Calculations with MACE-MPA-0+D3(BJ), performed in MACE, are used to locate the strain along [001] under uniaxial stress at which WMo3S8 (Imm2) has a volume per atom of 17.953 Å³, within 0.010 Å³. Calculations are available only at the following settings: -0.75, 0, +0.75 and +1.5 %.

The first run, at 0 %, gives 17.864 Å³. It is well established that stretching a crystal usually gives it more volume. As the current result was too low, the setting +0.75 % was the sensible next choice, and it returned 17.946 Å³. That is close enough to the target of 17.953 Å³, so the search stops after two runs.